At which share of Te replaced by Se does the volume per atom of BeTe (zinc blende) reach 19.360 Å³, within 0.300 Å³? Calculations with PBEsol in VASP answer this. The calculations are limited to 0, 25, 50, 75 and 100 %.

A first calculation at 25 % yields 20.754 Å³.

Since the value is too high and one run leaves the direction open, we test 0 % and get 22.094 Å³.

From a straight line through the last two runs, the estimate is 51 %. The run at 50 %, nearest to it, gives 19.451 Å³.

That is within tolerance, so no further run is needed. The search took three runs.